# Ga2TeSe (R3m): adjusting biaxial strain in the (0001) plane to reach a set density

The question was at which biaxial strain in the (0001) plane the density of Ga2TeSe (R3m) reaches 5.288 g/cm³, within 0.005 g/cm³. We answered it with PBE+D3(BJ) calculations in VASP 6.6.1. The possible settings were -1.5, -1, -0.5 and 0 %, and runs were restricted to these.

Starting at -1 %, we obtained 5.358 g/cm³. Because stretching a crystal usually lowers its density and the last result was too high, the next setting followed directly: -0.5 %. Its run gave 5.323 g/cm³. A straight line through the last two runs reached the target at about 0.00 %. The nearest available setting was 0 %, which gave 5.288 g/cm³. With that, the target was met and the search was closed.